**Target minimum direct gap of HfWO5 (I4mm): determination of the required pressure**

The pressure at which the minimum direct gap of HfWO5 (I4mm) reaches 1.604 eV within 0.006 eV is sought. It is determined by PBE calculations with VASP 6.6.1. Only 0, 1.5, 3, 4.5 and 6 GPa are supported as settings for new runs.

The first run, at 0 GPa, gives 1.547 eV.
A result below the target was obtained at the very first setting, which lay at one end of the range. Only one direction was therefore left open, and 1.5 GPa was run next, giving 1.574 eV.
The linear estimate based on the last two runs is 3.2 GPa. Taking the nearest available setting, 3 GPa, yields 1.601 eV.
The target of 1.604 eV is thus met within the tolerance, and the search is concluded after three runs.

All runs described above are listed below in the order in which they were made.

| pressure (GPa) | minimum direct gap (eV) |
|---|---|
| 0 | 1.547 |
| 1.5 | 1.574 |
| 3 | 1.601 |